Search for the share of Mo replaced by In that gives Mo (bcc) a target elastic constant C11

The question is at which share of Mo replaced by In the elastic constant C11 of Mo (bcc) reaches 22.95 GPa, within 9.00 GPa. Calculations with PBE in the unnamed code answer it. The set of accessible settings is limited to 0, 12.5, 87.5 and 100 %.

The search starts at 12.5 %. The result is 309.82 GPa. The value is too high. A single run cannot show the direction. So a second run is made at 87.5 %, giving 51.30 GPa. The last two results define a straight line. It meets the target near 96 %. The next run is at 100 %, the nearest available setting, and gives 29.12 GPa. The condition is fulfilled. No further runs are needed.